Selecting a crystal from crystals of space group Cm that contain antimony by its Debye temperature

Among 14 crystals of space group Cm that contain antimony, a crystal with a Debye temperature of 234.99 K is sought, with a tolerance of 10.00 K. Each candidate is calculated in turn, using PBEsol in the unnamed plane-wave code. Earlier calculations give the mean nearest-neighbour distance of every candidate. These values are collected in the table below.

```
candidate	mean nearest-neighbour distance (Å)
Al4SbAsP2	2.4141
Al3SbAsP	2.4354
Ga3InSb2P2	2.4564
NbGa2SbO8	1.8984
Zn3Al3SbAs2Se3	2.4489
Al2B4Sb2AsP3	2.1171
AlInBSb3	2.4380
Al2Ga2Sb3As	2.5535
Al4SbAs2P	2.4372
AlGaInSb3	2.6773
Al3In3SbAs4P	2.4799
AlGa2Cd3Sb3Te3	2.6897
Al5InSbAs4P	2.4503
GaSb3P4	2.5392
```

Within crystals of space group Cm that contain antimony, earlier results show a trend. Those whose mean nearest-neighbour distance is larger mostly have a Debye temperature that is lower. This trend guides which candidate is taken next.

1. The first calculation is for AlGa2Cd3Sb3Te3. It yields a Debye temperature of 206.92 K.
2. A result that is too low calls for a smaller mean nearest-neighbour distance. The candidate AlGaInSb3 has 2.6773 Å. It yields 239.19 K.

The target was 234.99 K, and this result lies within the tolerance. This crystal is therefore the one that was sought.